The task is to find the pressure at which ScB2 (P6/mmm) has an electron mean free path at 300 K of 14.06 nm, within 0.06 nm. I use PBEsol in the unnamed plane-wave code for the calculations. Runs are available at 0, 1.5, 3 and 6 GPa and at no other setting.

At 3 GPa, the first result is 14.37 nm. This is too high, and one run does not tell me which way to go. So I make a second run at 1.5 GPa, which gives 14.09 nm. That is close enough to 14.06 nm, and the search ends.